Which biaxial strain in the (001) plane gives W4TeSe7 (Pm) a volume per atom of 20.842 Å³, within 0.050 Å³? Runs with PET-OMat-S+D3(BJ) in UPET 0.3.1 settle the question. Calculations are available only at the following settings: -1.6, -0.8, 0, +0.8 and +1.6 %.

At 0 %, the first run yields 20.617 Å³.

It is known that stretching a crystal usually gives it more volume. As the value is too low, the search moves to +0.8 % and obtains 20.859 Å³.

The target of 20.842 Å³ is thus met within the tolerance, and the search stops here.

An interpolation between the runs gives about +0.744 % for exactly 20.842 Å³.